The task: find, among 10 crystals that contain sulfur, a crystal whose minimum direct gap equals 2.03 eV to within 0.09 eV. LDA calculations in Elk 10.4.9 handle one candidate at a time. A relaxation with r2SCAN+rVV10 provides the crystal structures used here. The candidates and their known mean atomic masses:

| candidate | mean atomic mass (u) |
|---|---|
| PbS (Cmcm) | 119.6 |
| CS2 (rutile) | 25.4 |
| Ge2SeS (Pmn2_1) | 64.1 |
| ZnS (Cmcm) | 48.7 |
| WS2 (P6_3/mmc) | 82.7 |
| W2Mo2Se7S (P3m1) | 95.4 |
| Pb2SeS (P4/nmm) | 131.4 |
| SnS2 (CdI2 type) | 60.9 |
| MgS (Cmcm) | 28.2 |
| InS (R-3m) | 73.4 |

Among crystals that contain sulfur, a higher mean atomic mass mostly goes with a smaller minimum direct gap, according to earlier results. This guides our choice of candidates.

We start with W2Mo2Se7S, which gives 0.74 eV. The result falls short of the target. Next comes ZnS, whose mean atomic mass is lower at 48.7 u, and it yields 2.03 eV. With this the target 2.03 eV is reached, and this crystal is our answer. The search uses two runs.